I looked for a crystal with a volume per atom of 24.7 Å³, within 0.6 Å³, among 10 crystals of the CsCl type, working through them one at a time with PBE in the unnamed plane-wave code. Below is a table of the candidates with their mean atomic mass, known in advance.

| candidate | mean atomic mass (u) |
|---|---|
| ZnO | 40.69 |
| BN | 12.41 |
| AuSb | 159.37 |
| FeCo | 57.39 |
| BAs | 42.87 |
| NaZr | 57.11 |
| VI | 88.92 |
| BP | 20.89 |
| ScAl | 35.97 |
| KC | 25.55 |

Earlier results for crystals of the CsCl type show that those with a higher mean atomic mass mostly have a larger volume per atom, and I used this to guide the choice.

To begin with I took KC, which gave 20.8 Å³.

Being too low, the result pointed to a crystal with a higher mean atomic mass. That was NaZr, at 57.11 u, with a result of 24.4 Å³.

That matches 24.7 Å³, so this crystal is the one the search was after.